Our task is to find the thickness of a hydrogen-capped film with (110) faces at which SiSn (zinc blende) has an ionisation energy of 4.80 eV, within 0.01 eV. Calculations with LAK, run in VASP, will answer it. Before these calculations, the structures were relaxed with a different method, PBEsol. We can carry out runs at 6.4, 8.5, 10.6 and 12.7 Å and at no other settings.

The search opens with a run at 6.4 Å, which gives 4.91 eV. An extreme setting was used first, and it produced a value above what we want. The search can only go one way from there. The next run, with 10.6 Å, gives 4.75 eV. Since 6.4 Å and 10.6 Å bracket the target, the next run is at 8.5 Å, between the two. The result is 4.81 eV. This meets the tolerance, and no further runs are needed.

The table below lists all runs described above, in the order in which they were carried out.

| thickness (Å) | ionisation energy (eV) |
|---|---|
| 6.4 | 4.91 |
| 10.6 | 4.75 |
| 8.5 | 4.81 |